To determine the pressure at which Sc3InO6 (Pm) attains a band gap of 5.53 eV, within 0.01 eV, a series of GLLB-SC calculations was carried out in GPAW. The crystal structures used in these calculations had previously been relaxed with r2SCAN. Calculations are available only at 0, 2, 4 and 8 GPa, so the search is confined to these settings.

The search begins at 0 GPa, where the value is 5.33 eV. With the first run placed at one end of the range of settings and its result too low, the remaining candidates all lay on one side, and the following run, at 4 GPa, gave 5.44 eV. The straight line connecting the two latest results crosses the target at about 7.3 GPa, and the nearest available choice, 8 GPa, gives 5.53 eV. This lies within the tolerance, and the search ended there.